This part of the work searches over share of Mo replaced by W for MoTeS (single layer) until its band gap matches 1.255 eV to within 0.010 eV, using PBE calculations in GPAW 26.7.0. The available settings are 0, 33.3, 66.7 and 100 %, and nothing in between can be run.

We started at 66.7 % and got 1.128 eV.
This falls short of the target, and a single run gives no direction, so we added a run at 100 %. The result is 1.250 eV.
With that inside the tolerance, we can stop. The search used two runs altogether.